Share of Ga replaced by In and the density of GaSb (zinc blende)

The task is to find the share of Ga replaced by In that brings the density of GaSb (zinc blende) to 5.652 g/cm³. A deviation of up to 0.004 g/cm³ is accepted. We use PBEsol in VASP. We can compute results at 0, 25, 50 and 75 %, and at no other setting.

At 0 %, the first run yields 5.568 g/cm³. The search started from an extreme setting. That run gave a value that was too low. All remaining settings therefore lie on one side. The next choice was 50 %, which gave 5.633 g/cm³.

The last two runs suggest, on a straight line, about 65 %. So the next run is at 75 %, the nearest setting. It gives 5.655 g/cm³. This matches the target within the tolerance, so the search ends after three runs.